**Finding the biaxial strain in the (0001) plane that gives SiC (P6_3mc) the wanted density**

Here the target is a density of 3.098 g/cm³ for SiC (P6_3mc), within 0.010 g/cm³, and the quantity we vary is the biaxial strain in the (0001) plane. Calculations are done with PBEsol in GPAW. Keep in mind that calculations are available only at -2, -1, 0, +1 and +2 %, so the answer has to be one of these settings.

At 0 %, the first calculation yields 3.204 g/cm³. So far the result is too high. Recall that stretching a crystal usually lowers its density. Following that, we try +2 % next and obtain 3.093 g/cm³. The result lies within the tolerance, and we are done.